Tuning the electron affinity of SnC (zinc blende) by thickness of a hydrogen-capped film with (110) faces

The question addressed here is what thickness of a hydrogen-capped film with (110) faces gives SnC (zinc blende) an electron affinity of 2.782 eV, allowing a deviation of 0.040 eV. It is answered by calculations with PBEsol in VASP. Runs can be carried out at 3.6, 5.3, 7.1 and 8.9 Å and at no other settings.

The first run, at 5.3 Å, gives 2.440 eV.

A second run at 3.6 Å is needed to find the direction, since the value so far is too low. It returns 2.051 eV.

As the previous step moved away from the target, the search turns to 7.1 Å, on the opposite side. The result is 2.464 eV.

Moving in the same direction, the search continues at 8.9 Å, as the previous step fell short. The result is 2.765 eV.

This value meets the target within the tolerance, and the search is therefore complete.